Which of 11 crystals of space group R3m has a minimum optical phonon frequency of 113.37 cm⁻¹, within 4.00 cm⁻¹? To answer this, the candidates are calculated one at a time with r2SCAN in the unnamed code. For each candidate, the volume per atom is already known from earlier calculations. The following table gives these values.

```
candidate   volume per atom (Å³)
Al5Sb4As                   28.11
Cd5Te2Se2S                 30.57
ZnAlInO4                   11.18
ZrSiC2                     13.35
Si2GeSn                    24.15
Al3GaSb4                   29.32
In2O3                      13.42
Al2O3                       9.03
HfVMoC2                    12.04
Ga2O3                      10.19
Rb4CdAsP                   41.88
```

For crystals of space group R3m, a larger volume per atom mostly goes with a lower minimum optical phonon frequency. The search uses this as a guide. First, In2O3 is calculated. The result is 93.84 cm⁻¹. Since this is too low, Ga2O3 is chosen next. Its volume per atom, 10.19 Å³, is smaller. It gives 130.12 cm⁻¹. By a linear estimate, the target needs a volume per atom of about 11.68 Å³. Among the remaining crystals, HfVMoC2 is closest (12.04 Å³). It gives 112.99 cm⁻¹. This crystal is the one sought. The search took three runs.